## Target minimum direct gap within a set of crystals of space group I-42m

Among 14 crystals of space group I-42m, one is sought whose minimum direct gap equals 3.7 eV to within 0.1 eV. Calculations with PBE in VASP 6.6.1 are made for a single candidate at a time. The volume per atom of each candidate is known from earlier calculations and is listed below.

\begin{tabular}{lr}
\hline
candidate & volume per atom (Å³) \\
\hline
ZnAg2GeS4 & 22.049 \\
LaGa2BiO6 & 12.044 \\
GaAl3N4 & 10.921 \\
Na3NbO8 & 13.045 \\
CaLi2PbO4 & 12.990 \\
Hf2InAgO6 & 12.929 \\
Sc2ZnSe4 & 29.075 \\
Al2GaInN4 & 12.109 \\
Ga4As3P & 22.967 \\
CaLi2SiO4 & 10.598 \\
LaYAl2O6 & 10.745 \\
Zn2InAgSe4 & 26.160 \\
Li3PS4 & 19.814 \\
BaCaZr2O6 & 14.264 \\
\hline
\end{tabular}

The choice is guided by earlier results for crystals of space group I-42m, in which a larger volume per atom usually accompanies a smaller minimum direct gap. The search starts with Al2GaInN4, which gives 1.8 eV. With the value below the target, a candidate with a smaller volume per atom is needed, and CaLi2SiO4 (10.598 Å³) gives 5.7 eV. Drawing a straight line through the two latest results gives a volume per atom of about 11.373 Å³. GaAl3N4, with 10.921 Å³, is the nearest of those remaining and gives 3.3 eV. Since the result is below the target, LaYAl2O6 is chosen next for its smaller volume per atom of 10.745 Å³. Its result is 3.7 eV. This crystal is therefore the one being looked for.